This search asks at which biaxial strain in the (0001) plane MgGeN2 (P3m1) reaches a strain normal to the plane of -0.7 %, within 0.1 %. VASP 6.6.1 with PBEsol supplies the values. Only the settings -3, -1.5, +1.5 and +3 % are available for a run, and the search stays within them.

The first run, at -1.5 %, gives 0.7 %. The current result is too high. Since a crystal that is stretched in a plane usually gets thinner across it, the next run moves to +1.5 %, which gives -0.7 %. This lies within the tolerance, so the search stops after two runs.